The task is to find the strain along [1-100] under uniaxial stress at which SiC (R3m) has a density of 3.20 g/cm³, give or take 0.01 g/cm³. We use PBE in VASP and try one setting after another. Only -1.2, 0, +1.2 and +2.4 % are available as settings for the runs, and any answer must be chosen from among them.

To get started, we calculate at 0 % and obtain 3.17 g/cm³. Since the result so far is too low and since stretching a crystal usually lowers its density, the sensible next step is −1.2 %. Running it gives 3.20 g/cm³. That result is close enough to the target, 3.20 g/cm³, and the search ends after two runs.